The minimum direct gap of B (R-3m) is to be brought to 1.596 eV, with a tolerance of 0.030 eV, by varying the biaxial strain in the (0001) plane. All values are obtained from optB86b-vdW calculations in VASP 6.6.1. Only a limited set of settings is available for the calculations, namely -3, -2, -1 and 0 %.

A first run is made at 0 %, and a value of 1.804 eV is obtained. The first run was made at the extreme setting, and the value obtained is too high. Only settings on one side remain, so -1 % is taken next. It gives 1.617 eV. This is within the tolerance, and the search is ended.